Which of 13 crystals that contain copper reaches a mean nearest-neighbour distance of 2.303 Å, within 0.020 Å? We compute candidates one by one using PBEsol in VASP 6.6.1. Known beforehand for all candidates, the mean atomic mass is:

```
candidate   structure  mean atomic mass (u)
KCu2Se2        I4/mmm                  64.8
CuAu             Pmmn                 130.3
Al3Cu           P-3m1                  36.1
Ga2Cu2TeS3         C2                  61.3
KCuO2            Cmcm                  33.7
TiCu2HgTe4      I-42m                 110.7
Co2CuAg         P-6m2                  72.3
CuGe2          I4/mcm                  69.6
Cu4SnAs          P4mm                  74.6
Fe3Co2Cu7       P-4m2                  60.9
Na4CuPdF8         P-1                  29.6
SrCu4PbO4       I-4m2                  61.3
Cu2ZnSnS4         I-4                  54.9
```

Earlier results for crystals that contain copper show that those with a higher mean atomic mass mostly have a larger mean nearest-neighbour distance. This guides the choice of candidates.

First candidate: Fe3Co2Cu7. Its mean nearest-neighbour distance comes out at 2.473 Å. That is too high, so we move to a crystal with a lower mean atomic mass: KCuO2, at 33.7 u. It gives 2.030 Å. Linear estimate: a mean atomic mass of about 50.5 u. Nearest remaining candidate: Cu2ZnSnS4 (54.9 u). Result: 2.302 Å. This crystal is the one the search looks for, so it stops here.